Among 14 crystals of space group R-3m that contain bismuth, a crystal is sought whose maximum zone-centre phonon frequency without LO shift is 74 cm⁻¹, to within 5 cm⁻¹. For this purpose the maximum zone-centre phonon frequency without LO shift is calculated candidate by candidate with PET-OMAD-S using UPET. The following table gives the mean atomic mass of the candidates, which is available before any calculation is made.

| candidate | mean atomic mass (u) |
|---|---|
| AgBiTe2 | 143 |
| NaBiSe2 | 97 |
| MgHfBi2 | 155 |
| K4CdBi2 | 98 |
| Ca4Au2PbBi | 121 |
| AlInBi2 | 140 |
| CsBiTe2 | 149 |
| TlBiTe2 | 167 |
| ScAlBi2 | 122 |
| CsBiS2 | 102 |
| Bi3Sb2Te5 | 151 |
| PbBi | 208 |
| RbBiS2 | 90 |
| ScAl2BiN4 | 45 |

The selection makes use of the observation, from earlier results for crystals of space group R-3m that contain bismuth, that a higher mean atomic mass is mostly accompanied by a lower maximum zone-centre phonon frequency without LO shift.

A value of 667 cm⁻¹ results for ScAl2BiN4, the first candidate.

To lower the result, a crystal with a higher mean atomic mass is required, and PbBi, with 208 u, is selected. It gives 72 cm⁻¹.

The target of 74 cm⁻¹ is met within the tolerance, and the search among the crystals ends here.